To find an effective electron mass of 0.751 mₑ within 0.030 mₑ among 9 crystals of space group Cm, the candidates are calculated one by one with PBEsol in Quantum ESPRESSO.

Earlier calculations provide the minimum direct gap for all candidates. These values are collected below.

| candidate | minimum direct gap (eV) |
|---|---|
| Sc2GaBiO6 | 2.390 |
| AlGa4InAs6 | 0.356 |
| ScGa2N3 | 2.187 |
| ZrTiPb2O6 | 2.734 |
| ZnSiO3 | 1.094 |
| MgZrAl4N6 | 3.457 |
| Ca4TeSe3 | 2.511 |
| Mg4Te3S | 1.805 |
| Ga2InP3 | 1.051 |

Among crystals of space group Cm, a larger minimum direct gap mostly goes with a larger effective electron mass, according to earlier results. The search makes use of this.

The first candidate is Ca4TeSe3, with an effective electron mass of 0.304 mₑ.

Too low a value calls for a larger minimum direct gap, so MgZrAl4N6 (3.457 eV) follows. It gives 0.961 mₑ.

Too high a value calls for a smaller minimum direct gap, so ZrTiPb2O6 (2.734 eV) follows. It gives 0.740 mₑ.

This crystal fulfils the condition, which concludes the search.